ZrHfMo4N6 (P312): in-plane stress against biaxial strain in the (0001) plane

Search over biaxial strain in the (0001) plane for ZrHfMo4N6 (P312). Goal: in-plane stress = 6.135 GPa within 0.600 GPa. Runs: PBEsol, the unnamed code. Runs are available only at -1, -0.5, +0.5 and +1 %.

First run at -0.5 % gives -3.296 GPa.

+1 % was chosen next because more stretching needs more tensile stress and the value so far is too low. It gives 6.144 GPa.

The result is close enough to 6.135 GPa. Search ends.

By interpolation, 6.135 GPa falls at roughly +0.999 %.